Target: a volume per atom of 28.09 Å³ (tolerance 0.20 Å³) for HgS (zinc blende), adjusted through the share of S replaced by Se. Method: LDA, CP2K 2026.2. Calculations are available only at 0, 25, 50, 75 and 100 %.

Starting at 0 %, the calculation gives 24.79 Å³. An end setting was used first and its value is too low. Only one side is left to search, and 50 % comes next, with 26.42 Å³.

Moving on in the same direction to 75 % gives 27.27 Å³. The last two results, connected by a straight line, meet the target at about 99 %. At 100 %, the closest available setting, the result is 28.15 Å³. With this result inside the tolerance, the search is complete. It required four runs.

All runs are summarized in the table below, in the sequence in which they were carried out.

| share replaced (%) | volume per atom (Å³) |
|---|---|
| 0 | 24.79 |
| 50 | 26.42 |
| 75 | 27.27 |
| 100 | 28.15 |